Target: a volume per atom of 9.719 Å³ for ZrAlB4 (Pmmm), within 0.020 Å³. Calculations with PBE in GPAW 26.7.0 search over biaxial strain in the (001) plane. The search is limited to runs at -1, 0, +1 and +2 %.

Starting at 0 % gives 9.425 Å³.

So far the result is too low, and stretching a crystal usually gives it more volume. The search therefore moves to +1 %: 9.575 Å³.

The last two runs, joined by a straight line, point to about +2.0 %. +2 % is the closest available and gives 9.728 Å³.

That meets the target of 9.719 Å³ within tolerance. The search stops here, after three runs.